Here we search for the pressure that gives Au4SnSb (R3) a change in volume per atom of -3.70 %, to within 0.20 %. The calculations are done with PET-MAD-S 1.6, using UPET. It helps to know from the start that runs are possible only at 2, 4, 6 and 8 GPa and at no setting in between.

The first run, at 6 GPa, gives -5.21 %. So far the value is too low. To learn which way to move, we need a second point, and we take it at 8 GPa. The result is -6.64 %. The last two runs define a straight line, and that line reaches the target near 3.9 GPa. The closest setting on offer is 4 GPa. It gives -3.67 %. That result lies within the tolerance, and we can stop here. The search took three runs.